The task: find, among 13 films that contain titanium, a crystal whose density of states near the Fermi level is 0.91 states/eV per atom, within 0.03 states/eV per atom. Each candidate gets its own PBE calculation in Quantum ESPRESSO.

The table lists the mean nearest-neighbour distance of every candidate, taken from earlier calculations.

| candidate | crystal structure | film | mean nearest-neighbour distance (Å) |
|---|---|---|---|
| TiNiWMo(110) | F-43m | 4.4 Å | 2.4927 |
| Sr2TiNbO6(100) | I4/m | 5.6 Å | 1.9965 |
| TiVWN3(010) | Amm2 | 8.5 Å | 2.0558 |
| Ti2CN(10-10) | R-3m | 5.2 Å | 1.9535 |
| TiGaSb(100) | Fdd2 | 6.7 Å | 2.7032 |
| HfTi2N3(10-10) | P-3m1 | 5.4 Å | 1.9578 |
| Zr2HfTi2N5(110) | I4/mmm | 6.7 Å | 2.1486 |
| Hf2TiN3(001) | Immm | 4.7 Å | 2.1650 |
| TiCrSe2(10-10) | P-3m1 | 12.7 Å | 2.5633 |
| TiMo(100) | Cmmm | 11.1 Å | 2.6240 |
| ZrTiN(010) | Cmmm | 15.4 Å | 2.1485 |
| ZrTiN2(110) | P4/mmm | 11.1 Å | 2.1645 |
| TiPdGe(10-10) | P-62m | 15.4 Å | 2.5717 |

Earlier results for films that contain titanium show that those with a larger mean nearest-neighbour distance mostly have a higher density of states near the Fermi level. We use this to guide the choice. Our first choice, TiCrSe2(10-10), yields 0.50 states/eV per atom. The result falls short, so we pick TiGaSb(100), whose mean nearest-neighbour distance is larger at 2.7032 Å. We obtain 0.92 states/eV per atom. That value matches the target, 0.91 states/eV per atom, and the search ends after two runs.